The task is to find which of 14 crystals of three elements has an effective hole mass of 0.48 mₑ, within 0.05 mₑ. The effective hole mass is calculated for one candidate at a time with LDA in FLEUR. Geometries were taken from a prior relaxation with rev-vdW-DF2.

Earlier calculations give the following values of band gap for the candidates.

\begin{tabular}{lr}
\hline
candidate & band gap (eV) \\
\hline
Ge2Sb2S5 (P-3m1) & 0.31 \\
MgSn3O4 (P4mm) & 1.18 \\
Pb2SeS (Amm2) & 0.62 \\
Ca3SnCl8 (P3m1) & 2.40 \\
GeSnSe2 (P2\_1/m) & 0.50 \\
HfPtSe4 (P2\_1/m) & 0.41 \\
CdPb2I6 (P3m1) & 1.80 \\
MoTeSe (P6\_3mc) & 0.63 \\
MnBi2S4 (R-3m) & 0.60 \\
BAsN2 (R3m) & 1.37 \\
MgPbI4 (R-3m) & 1.37 \\
Ge3SnS4 (Pm) & 0.88 \\
SnPbI4 (P2/m) & 1.77 \\
Ge2SeS (Pmn2\_1) & 0.73 \\
\hline
\end{tabular}

Earlier results for crystals of three elements show that those with a larger band gap mostly have a larger effective hole mass. This guides the choice of candidates.

Starting with SnPbI4, the calculated effective hole mass is 0.78 mₑ.

As the result lies above the target, BAsN2 is chosen next for its smaller band gap of 1.37 eV. It yields 1.44 mₑ.

Contrary to expectation from the band gap, the result for BAsN2 is further from the target. The search proceeds with the remaining candidates. Since the value exceeds the target, the search moves to a smaller band gap and takes Ge2SeS (0.73 eV). Its result is 0.31 mₑ.

A straight line through the last two results places the target at a band gap of about 0.83 eV. Of the remaining candidates, Ge3SnS4 comes closest, at 0.88 eV, and gives 0.43 mₑ.

This meets the target within the tolerance, and the crystal sought is thus identified.